For Al2O3 (C2/m), the task is to find the thickness of a film with (100) faces at which the electron affinity equals 2.56 eV to within 0.01 eV. The runs below are PBE+D3 calculations done in VASP 6.6.1. Before these calculations, the structures had been relaxed with another method, PBEsol. The set of allowed settings is limited to 5.7, 11.5, 17.2 and 22.9 Å.

A first calculation at 5.7 Å yields 2.73 eV. The first run was made at an extreme setting, and the result was above the target. This leaves settings on one side only. We therefore try 11.5 Å next and obtain 2.56 eV. This meets the tolerance, and the search finishes.